Which of 10 crystals of four elements has a band gap of 2.06 eV, within 0.10 eV? To answer this, we calculate the band gap of one candidate after another with r2SCAN in the unnamed plane-wave code. The mean atomic mass of each candidate is already known and is listed below.

```
candidate    structure  mean atomic mass (u)
ZnAlInSe4          I-4                 74.72
Sn2Pb2Se3S      I4/mmm                115.10
Cs4HfGeCl12       R-3m                 67.12
SrCaTa2O6       P4/mmm                 58.56
Mg2VGaP4           I-4                 36.65
AlGaBiAs          P3m1                 95.15
SrCaTi2O6        I-42m                 31.94
GaIn3Te2S4          Cm                 79.76
V2MnCdO7            C2                 34.66
Hf2SiGeS2        P-4m2                 86.97
```

Among crystals of four elements, a higher mean atomic mass has mostly gone together with a smaller band gap in earlier results. We use this tendency to choose among the candidates. For Sn2Pb2Se3S, the first candidate, the band gap is found to be 0.00 eV. Since the value is too low, the next candidate should have a lower mean atomic mass. We choose Cs4HfGeCl12 (67.12 u), which gives 3.03 eV. Assuming a straight-line relation between the last two results, we arrive at a mean atomic mass of about 82.48 u. Taking GaIn3Te2S4, at 79.76 u the nearest remaining, we find 2.05 eV. The value is within the tolerance of the target, and this crystal is the one sought.